The question is which of these 10 crystals of space group I4_1/amd has a band gap of 0.9 eV, within 0.2 eV. The band gap is calculated with PBEsol in ABINIT, one candidate at a time.

Earlier calculations give the formation energy for every candidate, listed below.

| candidate | formation energy (eV/atom) |
|---|---|
| BaCu2O2 | -1.346 |
| TiO2 | -3.154 |
| CsReO4 | -1.932 |
| TiAl2 | -0.443 |
| SiO2 | -2.737 |
| LiSbS2 | -0.724 |
| GaCuSe2 | -0.267 |
| CaZnO2 | -2.189 |
| HfSiO4 | -3.283 |
| LuTaO4 | -3.163 |

For crystals of space group I4_1/amd, earlier results link a higher formation energy to a smaller band gap in most cases. This is used to pick the next candidate.

The search begins with GaCuSe2, which gives 0.0 eV. Too low. The next candidate is TiAl2, whose formation energy is lower at -0.443 eV/atom, and it gives 0.0 eV. Since the value falls short, a candidate with a lower formation energy comes next. That is LiSbS2 (-0.724 eV/atom), which gives 0.0 eV. The last result lies below the target. Going to a lower formation energy, the choice is BaCu2O2 with -1.346 eV/atom, giving 1.2 eV. After four runs, the search ends without a match. Going by the results so far and the rule that guided the search, the crystal we want should have a formation energy between -1.346 eV/atom and -0.724 eV/atom, but none of the untried candidates falls in that window. The closest result was that of BaCu2O2, at 1.2 eV.